# Screening crystals that contain hafnium for a target basal-plane Drude plasma energy

Among 15 crystals that contain hafnium, one with a basal-plane Drude plasma energy of 6.006 eV, within 0.100 eV, is sought. The basal-plane Drude plasma energy is obtained with PBE in VASP, one candidate per run. The following values of the Fermi velocity come from earlier calculations on the candidates.

```json
[
  {"candidate": "HfCd", "structure": "P4/nmm", "mean Fermi velocity (×10⁵ m/s)": 4.521},
  {"candidate": "Hf2Zn", "structure": "I4/mmm", "mean Fermi velocity (×10⁵ m/s)": 3.897},
  {"candidate": "HfTiB2", "structure": "R-3m", "mean Fermi velocity (×10⁵ m/s)": 5.086},
  {"candidate": "HfTiC2", "structure": "R-3m", "mean Fermi velocity (×10⁵ m/s)": 5.789},
  {"candidate": "HfVGe2", "structure": "R-3m", "mean Fermi velocity (×10⁵ m/s)": 2.564},
  {"candidate": "HfNbC2", "structure": "P-3m1", "mean Fermi velocity (×10⁵ m/s)": 5.247},
  {"candidate": "Hf2Pd", "structure": "I4/mmm", "mean Fermi velocity (×10⁵ m/s)": 4.467},
  {"candidate": "HfN", "structure": "rock salt", "mean Fermi velocity (×10⁵ m/s)": 10.602},
  {"candidate": "ZrHfB2", "structure": "P4/mmm", "mean Fermi velocity (×10⁵ m/s)": 6.445},
  {"candidate": "HfNbCN", "structure": "R3m", "mean Fermi velocity (×10⁵ m/s)": 6.536},
  {"candidate": "HfTaC2", "structure": "P4/mmm", "mean Fermi velocity (×10⁵ m/s)": 7.868},
  {"candidate": "Hf2AlCu", "structure": "P3m1", "mean Fermi velocity (×10⁵ m/s)": 3.272},
  {"candidate": "HfTaC2", "structure": "R-3m", "mean Fermi velocity (×10⁵ m/s)": 7.379},
  {"candidate": "HfCrC2", "structure": "R-3m", "mean Fermi velocity (×10⁵ m/s)": 2.905},
  {"candidate": "Hf2CN", "structure": "P4/mmm", "mean Fermi velocity (×10⁵ m/s)": 8.984}
]
```

Among crystals that contain hafnium, a higher Fermi velocity has mostly gone with a higher basal-plane Drude plasma energy in earlier results. The choice of candidates follows this trend.

For the first candidate, HfN, the basal-plane Drude plasma energy comes out as 9.112 eV. To bring the value down, ZrHfB2 is calculated next, with a lower Fermi velocity of 6.445 ×10⁵ m/s. It yields 6.819 eV. On a linear estimate, the target corresponds to a Fermi velocity of about 4.971 ×10⁵ m/s. Among the candidates not yet tried, HfTiB2 is closest with 5.086 ×10⁵ m/s. Its result is 5.961 eV. The value falls inside the tolerance. This is the crystal the search was for.